## Finding a target effective electron mass among crystals that contain lead

We search 13 crystals that contain lead for an effective electron mass of 0.517 mₑ, within 0.030 mₑ. The calculations use r2SCAN in VASP. One candidate is done at a time. Before these calculations, the structures were relaxed with r2SCAN+rVV10.

Below is the band gap for each candidate, taken from earlier calculations.

| candidate | structure | band gap (eV) |
|---|---|---|
| Pb4Bi4Te5Se5 | Pm | 0.9 |
| Ge3PbTe4 | Pm | 0.3 |
| Sr3PbO4 | Amm2 | 2.2 |
| Pb3SO6 | Cmcm | 3.1 |
| SrPbO2 | Pmc2_1 | 1.7 |
| Pb3TeO6 | Cmcm | 1.4 |
| PbSnS2 | P3m1 | 0.9 |
| HgPbS2 | P3m1 | 1.0 |
| CdGePb2O4 | I4mm | 0.7 |
| Pb2OF2 | C2/m | 3.2 |
| SrPb3O4 | Pm | 2.2 |
| ZnPbS2 | P3m1 | 1.0 |
| Pb4Sb2Te2S5 | R-3m | 0.5 |

Among crystals that contain lead, earlier results link the two properties. When the band gap is larger, the effective electron mass is mostly larger. The choice follows this.

Start with Pb3SO6. Result: 0.794 mₑ. The result is above the target. So the next pick is Sr3PbO4, with a smaller band gap of 2.2 eV. It gives 0.877 mₑ. For Sr3PbO4 the value went the wrong way. The rule of thumb failed here. The band gap is not the only factor. The search continues. Since the result is too high, the next candidate has a smaller band gap. This is Pb3TeO6, with 1.4 eV. Its result: 0.543 mₑ. This is the crystal that was sought.